## Screening crystals of space group I4/mmm for Debye temperature

Among 9 crystals of space group I4/mmm, one with a Debye temperature of 440.14 K within 8.00 K is sought. Candidates are calculated one after another using PBEsol in VASP 6.6.1. From earlier calculations, the candidates have the following values of volume per atom.

| candidate | volume per atom (Å³) |
|---|---|
| Mg2HgO3 | 11.50 |
| SrPd2As2 | 19.44 |
| CaPd2As2 | 18.58 |
| CuAgSn | 17.84 |
| Zr2TaP3 | 17.15 |
| LiNi2P2 | 12.64 |
| TiW2 | 15.61 |
| Ti4CN2 | 10.78 |
| TaNb6 | 17.49 |

For crystals of space group I4/mmm, previous results show a lower Debye temperature in most cases where the volume per atom is larger. This relation directs the search. The first candidate is SrPd2As2, with a Debye temperature of 273.88 K. As the result falls short of the target, the next candidate has a smaller volume per atom. This is Zr2TaP3, at 17.15 Å³, which gives 438.10 K. This crystal thus meets the target of 440.14 K within the tolerance and ends the search after two runs.